## Which share of Ga replaced by In gives Ga2SbAs (P-4m2) the wanted lattice parameter a

We search for the share of Ga replaced by In that brings the lattice parameter a of Ga2SbAs (P-4m2) to 4.1742 Å, with a tolerance of 0.0100 Å. Each run uses PBEsol in GPAW 26.7.0. Only the settings 0, 25, 50, 75 and 100 % are available for runs.

We start at 25 % and obtain 4.2430 Å. This is too high, and one run does not show which way to go. A second run at 0 % gives 4.1742 Å. The deviation from the target of 4.1742 Å is within the tolerance, so no further runs are needed.